Calculations with PBEsol in VASP were used to find the biaxial strain in the (001) plane at which AlCoCuAg (I-4m2) attains a volume per atom of 12.935 Å³, within 0.010 Å³. The settings available for the runs are limited to -2, -1, 0, +1 and +2 %.

The calculation at 0 %, the first of the series, gave 13.020 Å³. Because stretching a crystal usually gives it more volume, a value that is too high indicates on which side the next setting should lie. Accordingly, −1 % was tried, with a result of 12.937 Å³. This result is within the tolerance, so the search was concluded.